In this example, the pressure is sought at which the lattice parameter c of RuAs2 (Pnnm) reaches 2.964 Å, within 0.005 Å. The question is answered by calculations with PBEsol in GPAW. It should be kept in mind that runs are possible at 0, 4, 8 and 16 GPa and at no other settings.

A value of 2.863 Å is found in the first run, which is made at 16 GPa. So far the result is too low. It is known that pressure usually shortens the lattice parameters. Accordingly, 4 GPa is tried next, and 2.936 Å is obtained.

From the last two runs, a straight line gives about -0.6 GPa for the target. The closest available setting, 0 GPa, is chosen, and 2.966 Å is found. This is within the tolerance, so the search is complete.